This search seeks the pressure at which the density of CaMgC2O6 (R-3) equals 3.101 g/cm³ within 0.020 g/cm³, computed with PET-OMAD-S in UPET. Calculations are available only at 0, 4, 8 and 12 GPa.

We begin at 0 GPa and obtain 2.882 g/cm³. With the value too low, the next step follows from physics: pressure raises the density. Hence 8 GPa, giving 3.108 g/cm³. This is within tolerance of the target, and no further runs are needed.